The question is which pressure brings the change in volume per atom of Ga2CO (P3m1) to -1.779 %, within 0.200 %. Calculations with PET-MAD-S 1.6 in UPET answer it. The available settings are limited to 2.5, 5, 7.5 and 10 GPa.

The first run, at 5 GPa, gives -3.284 %. The result falls short of the target, but one point does not fix the direction. Second run at 7.5 GPa: -4.734 %. By a linear estimate the target lies at about 2.4 GPa. The next run is at the nearest available setting, 2.5 GPa: -1.714 %. This is within tolerance. The search ends.